**Selecting from films with (11-20) faces by electron affinity**

The workflow calculates the electron affinity of 13 films with (11-20) faces, one at a time. It stops when a result lies within 0.1 eV of 3.9 eV. The calculations use PBEsol in GPAW.

The table below gives the known band gap of each candidate. The values are taken from earlier calculations.

| candidate | crystal structure | film | band gap (eV) |
|---|---|---|---|
| CsInO2(11-20) | P6_3/mmc | 3.4 Å | 2.35 |
| AlCoO3(11-20) | R-3 | 9.6 Å | 0.23 |
| Mg4InSb(11-20) | R-3m | 4.8 Å | 0.34 |
| LaAgF4(11-20) | R-3m | 6.2 Å | 2.68 |
| MgZn2CdO4(11-20) | P3m1 | 8.3 Å | 1.30 |
| InAgS2(11-20) | P3m1 | 8.2 Å | 0.88 |
| InAgSe2(11-20) | P3m1 | 6.4 Å | 0.77 |
| InBAs2(11-20) | R3m | 7.6 Å | 0.45 |
| SiGe2Pb(11-20) | P3m1 | 4.2 Å | 0.37 |
| CuScO2(11-20) | P6_3/mmc | 6.4 Å | 2.24 |
| ZnCdSe2(11-20) | P3m1 | 6.2 Å | 1.94 |
| Ga2AsN(11-20) | P3m1 | 5.4 Å | 0.56 |
| AlTlSeS(11-20) | R3m | 5.5 Å | 2.02 |

Among films with (11-20) faces, a larger band gap mostly goes with a smaller electron affinity. The search uses this to choose the next candidate.

The search begins with CsInO2(11-20), which gives an electron affinity of 2.0 eV.

The result lies below the target. The search moves to a smaller band gap. The next candidate is InAgSe2(11-20), with 0.77 eV. It yields 4.6 eV.

The linear estimate through the last two points is a band gap of about 1.20 eV. No remaining candidate matches it exactly. MgZn2CdO4(11-20) is nearest, at 1.30 eV, and gives 4.6 eV.

The value is too high. ZnCdSe2(11-20) is calculated next, because its band gap of 1.94 eV is larger. The result is 3.9 eV.

This is the crystal the search was looking for. It was found after four runs.